For Mg2Zn2Hg3Te7 (Cm) we search for the share of Te replaced by Sb that gives a lattice parameter c of 11.097 Å within 0.002 Å. Each run is an r2SCAN calculation in the unnamed code. Only 0, 4.76, 7.14 and 14.29 % are available as settings for a run.

A first calculation at 7.14 % yields 11.122 Å.

Too high, but one point says nothing about the direction. A second run at 14.29 % gives 11.145 Å.

Going the other way this time, we run at 4.76 % and obtain 11.109 Å.

A linear estimate from the last two runs points to about 1.6 %. We run at the closest available setting, 0 %, and get 11.098 Å.

That is within the tolerance, so the search ends here.